# Volume per atom of TaNbN (P31m) as a function of share of Nb replaced by Zr

At which share of Nb replaced by Zr does TaNbN (P31m) reach a volume per atom of 13.839 Å³, within 0.050 Å³? This is determined by calculations with PBEsol in Quantum ESPRESSO. The permitted settings are 0, 33.3, 66.7 and 100 %. No other values can be requested.

Run 1: 33.3 %, result 13.470 Å³. The value is below the target, and the direction of change is not yet known. A second run at 100 % gives 14.193 Å³.

A straight line through the last two runs reaches the target at about 67 %. The nearest available setting is 66.7 %, which gives 13.815 Å³. That lies within the tolerance, so no further runs are made.